I searched for the thickness of a film with (010) faces that gave Al3Cu (R-3m) a work function of 4.57 eV within 0.03 eV, calculating each setting with r2SCAN in VASP. The geometries came from an earlier relaxation with PBEsol. Only the settings 4.2, 5.6, 7 and 8.4 Å were available for runs, so I could not check anything in between.

At 7 Å, the first result was 4.23 eV. The value was below the target, but a single run gave no direction, so I tried 4.2 Å as well. That gave 4.58 eV. The result was within the tolerance, which ended the search after two runs.